The question addressed here is which of 10 sheets that contain zirconium has an ionisation energy of 7.00 eV, within 0.06 eV. The ionisation energy is calculated for one candidate at a time with HSE06@PBE in GPAW. The atomic positions and cell shapes were taken from earlier relaxations carried out with r2SCAN+D3(BJ). Earlier calculations provide the band gap of each candidate, as listed in the following table.

| candidate | form | band gap (eV) |
|---|---|---|
| ZrHfSe3S | single layer | 1.395 |
| ZrHf4Se10 | single layer | 1.401 |
| ZrPbBr6 | 2 layers | 3.961 |
| ZrHfSe4 | 2 layers | 1.286 |
| ZrMo2O8 | 2 layers | 5.026 |
| ZrHf2Te2S4 | 2 layers | 1.253 |
| ZrBrN | 2 layers | 3.135 |
| ZrS2 | 4 layers | 2.027 |
| ZrHf2Se2S4 | single layer | 1.802 |
| ZrS3 | 2 layers | 2.156 |

The choice of candidates rests on earlier findings for sheets that contain zirconium, according to which their band gaps and ionisation energies mostly increase together.

The initial candidate, ZrHf4Se10, gives a value of 5.99 eV. As the result is too low, ZrS3 is chosen next, its band gap of 2.156 eV being larger. It produces 6.49 eV. Joining the last two results by a straight line indicates a band gap of roughly 2.926 eV for the target. The nearest remaining candidate is ZrBrN (3.135 eV), which gives 7.04 eV. This crystal is therefore the one sought, and the search concludes.